Using PBE in CP2K, I look for the pressure at which the volume per atom of HfTi2SiO8 (Pmmm) equals 10.256 Å³, within 0.020 Å³. Keep in mind that the calculations cover just 0, 2.5, 5 and 7.5 GPa. Values in between were not computed.

At 0 GPa, the first result is 10.606 Å³.
The current result is too high. I use the fact that pressure lowers the volume per atom to choose the side, and run 2.5 GPa. The result is 10.485 Å³.
I fit a straight line to the last two runs and read off about 7.2 GPa. The run at 7.5 GPa, the nearest available setting, gives 10.265 Å³.
This meets the target of 10.256 Å³ within the tolerance, and the search stops.